The question is at what thickness of a film with (10-10) faces the work function of FeTe (NiAs type) equals 4.778 eV, give or take 0.007 eV. Each run is an LDA calculation in SIESTA 5.4.2. The geometries used here had been relaxed with PBE first. Only a fixed set of settings can be run here: 3.6, 7.1, 10.7 and 14.3 Å.

The first run, at 14.3 Å, gives 4.833 eV. We started at the end of the range, and the result came out too high. That leaves settings on one side only. Next is 10.7 Å, which gives 4.774 eV. Close enough to the target of 4.778 eV. The search ends after two runs.